### Picking from crystals of space group P4/mmm the crystal closest to a target maximum zone-centre phonon frequency without LO shift

We look among 10 crystals of space group P4/mmm for one whose maximum zone-centre phonon frequency without LO shift is 200 cm⁻¹, to within 10 cm⁻¹. Each candidate is calculated separately with AM05 in VASP.

Earlier calculations give the mean nearest-neighbour distance for each candidate, as follows.

\begin{tabular}{lr}
\hline
candidate & mean nearest-neighbour distance (Å) \\
\hline
Ga2PdPt & 2.6591 \\
SrMgTe2 & 3.1729 \\
AlCu2W & 2.5461 \\
HfNb3 & 2.8529 \\
TiGe2SnO6 & 2.0879 \\
Y2Sc2O & 2.4978 \\
HfTa & 2.8969 \\
Ge2TeSe & 2.8761 \\
TiTaRu2 & 2.6552 \\
AgAu & 2.8515 \\
\hline
\end{tabular}

The choice is guided by earlier results for crystals of space group P4/mmm, in which a larger mean nearest-neighbour distance mostly meant a lower maximum zone-centre phonon frequency without LO shift.

The first run, for SrMgTe2, gives 164 cm⁻¹.

The value falls short. A smaller mean nearest-neighbour distance should help, so HfTa, at 2.8969 Å. It gives 99 cm⁻¹.

HfTa moves us away from the target instead of toward it. The mean nearest-neighbour distance alone does not settle it. We go on searching. Since that is too low, we pick a crystal with a smaller mean nearest-neighbour distance, namely HfNb3 at 2.8529 Å. It gives 205 cm⁻¹.

That settles it. This crystal is the one looked for.